Goal: find, among 10 crystals that contain aluminium, a crystal whose minimum direct gap is within 0.100 eV of 2.049 eV. The minimum direct gap of each candidate is calculated separately with r2SCAN in VASP. Values of volume per atom from earlier calculations are available for all candidates and are shown in the following table.

| candidate | structure | volume per atom (Å³) |
|---|---|---|
| BaTiAl2O6 | I-42m | 10.55 |
| Al2GaPN2 | Cm | 13.40 |
| GaAl3N4 | Cc | 10.65 |
| AlGa2InAs4 | Amm2 | 24.16 |
| Al3In5N8 | P3m1 | 13.62 |
| Al4As3P | P-43m | 22.23 |
| AlGa4InAs6 | P3m1 | 23.72 |
| AlGa2In3N6 | Cm | 13.15 |
| InAlN2 | Pna2_1 | 12.73 |
| LuAl3O6 | R3 | 9.52 |

Within crystals that contain aluminium, earlier results link a larger volume per atom to a smaller minimum direct gap in most cases. Candidates are chosen with this in mind.

For Al4As3P, the first candidate, the minimum direct gap comes out at 1.693 eV.

Below target, so the search moves to Al3In5N8, with a smaller volume per atom (13.62 Å³), and obtains 0.900 eV.

The result for Al3In5N8 moved away from the target, against the rule of thumb, so the volume per atom is not all that counts. The search continues. Since the value is below the target, the next candidate has a smaller volume per atom: BaTiAl2O6 at 10.55 Å³, giving 2.063 eV.

This is the crystal the search was looking for.